Screening crystals that contain gadolinium by maximum atomic spin moment

Among 14 crystals that contain gadolinium, we look for a maximum atomic spin moment of 6.67 μB, with a tolerance of 0.01 μB. The maximum atomic spin moment is calculated with PBEsol in the unnamed plane-wave code, one crystal after another. The table below lists the mean nearest-neighbour distance of each candidate, taken from earlier calculations.

```
candidate,structure,mean nearest-neighbour distance (Å)
Gd2TiCoO6,Fm-3m,2.04
GdYN2,P-6m2,2.32
GdCo3Ni2,Cmmm,2.44
GdAl8Fe4,I4/mmm,2.56
Gd4BiSbC4,P4/mmm,2.57
Gd2Ti2O7,Fd-3m,2.02
Gd2GaAu2P,P-6m2,2.70
ThGd2Fe9,R3m,2.54
GdNbO4,I4_1/a,1.95
GdAl2GaO6,Cm,1.86
GdScO3,Pnma,2.12
GdGaO3,R3c,2.01
LaGdCuO4,Cmmm,2.14
GdZnTl,P6_3/mmc,2.88
```

For crystals that contain gadolinium, earlier results suggest that the mean nearest-neighbour distance and the maximum atomic spin moment tend to rise together. That helps in choosing which candidate to try.

The search begins with GdZnTl. Its calculated maximum atomic spin moment is 7.11 μB. Too high, so we pick a smaller mean nearest-neighbour distance. For GdAl2GaO6, with 1.86 Å, we get 6.67 μB. This crystal meets the target of 6.67 μB, so the search stops after two runs.